**Search among crystals that contain tungsten for a target band gap**

Which of 14 crystals that contain tungsten has a band gap of 1.26 eV, within 0.02 eV? The search answers this by calculating one candidate at a time with G0W0@PBEsol in VASP. The crystal structures had been relaxed with PBE+D3(BJ) before these calculations.

The candidates and their known mean atomic mass are listed below.

```
candidate,mean atomic mass (u)
WMoSe2S2 (R3m),84
WMoS4 (Pm),68
WMoSe4 (P-6m2),99
W2Te3Se (P3m1),138
WMoTe4 (P-6m2),132
W2TeSe3 (P2_1/m),122
WMoS4 (P-6m2),68
W2TeS3 (P3m1),99
WMoO4 (P-6m2),57
Au2WS4 (P-42m),101
WSeS (R3m),98
WSeS (P6_3mc),98
WMo3S8 (P-6m2),61
WTeSe (P-6m2),130
```

For crystals that contain tungsten, earlier results link mean atomic mass and band gap. A higher value of one mostly comes with a lower value of the other. The choice of candidates follows this.

WMoSe4 is calculated first. It gives 1.15 eV.

Too low a value calls for a lower mean atomic mass. The next candidate is WMoSe2S2, at 84 u. The result is 1.06 eV.

The result for WMoSe2S2 departs from the expected trend. The mean atomic mass does not account for everything. Further candidates follow. To raise the result, the next crystal has a lower mean atomic mass: WMoO4, at 57 u. Its calculation gives 1.25 eV.

The target of 1.26 eV is reached within the tolerance. This crystal is the answer, found after three runs.